Exercise: the biaxial strain in the (001) plane that gives CoGe (C2/m) a chosen volume per atom

Exercise: at which biaxial strain in the (001) plane does the volume per atom of CoGe (C2/m) reach 13.3 Å³, within 0.1 Å³? Calculations with PBEsol in VASP answer this. Runs are possible only at -1.2, 0, +1.2 and +2.4 %.

Start at 0 %: the result is 12.8 Å³.

With the value too low and given that stretching a crystal usually gives it more volume, the search moves to +2.4 %. Result: 13.3 Å³. Close enough to 13.3 Å³, within the tolerance. Done.